The band gap of GaInO3 (P6_3/mmc) is to be brought to 3.897 eV, within 0.006 eV. The required strain along [0001] under uniaxial stress is found by runs with PBE0@PBE, done in GPAW 26.7.0. Before these calculations, the structures had been relaxed with PBEsol. Runs are possible only at -1.5, 0, +1.5 and +3 %.

First, 0 % is tried. It gives 3.865 eV. The value is too low. Which way to go cannot be told from one run. A second run at -1.5 % gives 3.897 eV. With this, the tolerance is met after two runs. No further runs are made.